The task is to find the strain along [100] under uniaxial stress at which Nb2O5 (Cmmm) has a minimum direct gap of 2.304 eV, within 0.009 eV. The calculations use PBE in the unnamed plane-wave code. The available settings are limited to -2.4, -1.2, 0, +1.2 and +2.4 %.

The search starts at 0 %. The result is 2.245 eV. This is below the target. To learn which way to go, a second run is made at +2.4 %. It gives 2.163 eV. A linear estimate from the last two runs puts the target at about -1.7 %. The closest setting on offer is -1.2 %. It gives 2.288 eV. The result is still short of the target, though it moved the right way. The next run, at -2.4 %, gives 2.331 eV. The settings -2.4 % and -1.2 % are neighbours. The target 2.304 eV lies between their results. Neither result is within the tolerance. The closest is -1.2 %, with 2.288 eV. A straight line between the two results reaches 2.304 eV at about -1.6 %.